The question is at which pressure the mean nearest-neighbour distance of La (bcc) reaches 3.598 Å, within 0.007 Å. Calculations with SCAN in GPAW 26.7.0 answer it. Calculations are available only at 0, 1, 2 and 4 GPa, so the answer must be chosen from these settings.

The first run, at 0 GPa, gives 3.671 Å. Because pressure usually brings the atoms closer together, a value that is too high calls for a move to 1 GPa. That setting gives 3.630 Å.

A straight line through the last two runs reaches the target near 1.8 GPa. The nearest available setting, 2 GPa, gives 3.593 Å. The result is within the tolerance, which ends the search after three runs.

All runs discussed so far are collected in the following table in chronological order.

| pressure (GPa) | mean nearest-neighbour distance (Å) |
|---|---|
| 0 | 3.671 |
| 1 | 3.630 |
| 2 | 3.593 |